Search over biaxial strain in the (100) plane for a target volume per atom in MgTaNbO6 (P-42_1m)

The question is at which biaxial strain in the (100) plane the volume per atom of MgTaNbO6 (P-42_1m) reaches 11.538 Å³, within 0.030 Å³. Calculations with PBEsol in the unnamed code answer it. Runs are available only at -3, -1.5, 0, +1.5 and +3 %.

The first setting is 0 %. It gives 11.377 Å³. So far the result is too low. Because stretching a crystal usually gives it more volume, the search moved to +3 %. That run gave 11.673 Å³. A straight line through the last two results meets the target near +1.6 %. The run at +1.5 % gives 11.523 Å³. This is within the tolerance of the target, so the search stops.

The runs are summarized in the table below. They appear in the order in which they were carried out.

```json
[
  {"strain (%)": 0, "volume per atom (Å³)": 11.377},
  {"strain (%)": 3, "volume per atom (Å³)": 11.673},
  {"strain (%)": 1.5, "volume per atom (Å³)": 11.523}
]
```